**Finding a crystal with a chosen minimum direct gap among films with (100) faces**

There are 13 films with (100) faces to choose from. We want one whose minimum direct gap is 1.447 eV, within 0.080 eV, and we calculate one candidate at a time with PBEsol in VASP 6.6.1.

For every candidate, the mean nearest-neighbour distance is already known from earlier calculations. Here they are.

| candidate | crystal structure | film | mean nearest-neighbour distance (Å) |
|---|---|---|---|
| GaIn3Te4(100) | I-42m | 8.3 Å | 2.84 |
| GaCu2BS4(100) | I-4 | 7.6 Å | 2.01 |
| Hf3Ti2O10(100) | – | 9 Å, Ti at the surface | 1.97 |
| Al2Ga3As5(100) | I-4m2 | 8.0 Å | 2.44 |
| Ga2InSb3(100) | I-4m2 | 4.4 Å | 2.65 |
| LaCuSeO(100) | P4/nmm | 8.0 Å | 2.32 |
| B3P2N(100) | Imm2 | 9.0 Å | 1.66 |
| Ag3PS4(100) | Pmn2_1 | 7.5 Å | 2.19 |
| Y2Sc3N5(100) | – | 10 Å, Y at the surface | 2.14 |
| Ga2AsN(100) | Pmn2_1 | 3.6 Å | 1.99 |
| Sr2HfSnO6(100) | I4/m | 8.5 Å | 2.10 |
| SiGeO4(100) | Cmmm | 9.1 Å | 1.77 |
| CaLi2SiO4(100) | I-42m | 5.0 Å | 1.78 |

For films with (100) faces, earlier results suggest a pattern. Where the mean nearest-neighbour distance is larger, the minimum direct gap is mostly smaller. We let this guide the search.

We begin with Ga2AsN(100). Its minimum direct gap comes out as 2.117 eV.

We are above the target, so the next crystal should have a larger mean nearest-neighbour distance. Ag3PS4(100) fits, with 2.19 Å, and gives 2.118 eV.

For Ag3PS4(100) the value went the wrong way, although the rule of thumb said otherwise. The mean nearest-neighbour distance alone does not decide the outcome, and we continue. We are above the target, so the next crystal should have a larger mean nearest-neighbour distance. Al2Ga3As5(100) fits, with 2.44 Å, and gives 1.342 eV.

From the last two points, a straight line gives a mean nearest-neighbour distance of about 2.41 Å for the target. We pick LaCuSeO(100), whose mean nearest-neighbour distance of 2.32 Å is nearest, and obtain 1.500 eV.

That is close enough to 1.447 eV, and the search ends with this crystal.